# Search among crystals of space group P-4m2 that contain arsenic for a target elastic constant C11

Aim: among 10 crystals of space group P-4m2 that contain arsenic, find one with an elastic constant C11 of 299 GPa (tolerance 5 GPa). Each candidate is calculated in turn with PBEsol, using VASP. Table of formation energies for the candidates, taken from earlier calculations:

\begin{tabular}{lr}
\hline
candidate & formation energy (eV/atom) \\
\hline
Ga4AsP3 & -0.37 \\
Al4Sb3As & -0.17 \\
AlGa3Sb2As2 & -0.18 \\
GaIn2As2P & -0.22 \\
AlInAs2 & -0.31 \\
ZrTiCo2As2 & -0.91 \\
Al4Bi2SbAs & -0.04 \\
In4Sb3As & -0.09 \\
LiIn3As2Se2 & -0.51 \\
AlGa3As2N2 & -0.41 \\
\hline
\end{tabular}

Within crystals of space group P-4m2 that contain arsenic, earlier results suggest that a higher formation energy mostly means a lower elastic constant C11. Candidates picked with that in mind. Began with Al4Bi2SbAs and got 95 GPa. The value is too low, so the next pick has a lower formation energy. ZrTiCo2As2, with -0.91 eV/atom, gives 298 GPa. Match found: this is the crystal that was looked for. Search closed.